The aim is to determine the share of Sc replaced by Pb for which ScS (rock salt) attains a mean nearest-neighbour distance of 2.8726 Å, within a tolerance of 0.0200 Å. The calculations are carried out in UPET with PET-OMAD-S. Calculations are available only at the following settings: 0, 25, 50, 75 and 100 %.

A first calculation at 100 % returns 2.9524 Å.
At the extreme setting used first, the value was too high. This leaves only the settings on one side to be tried. The run at 75 % gives 2.8729 Å.
The result is within the tolerance, so no further run is needed. In total, two runs were made.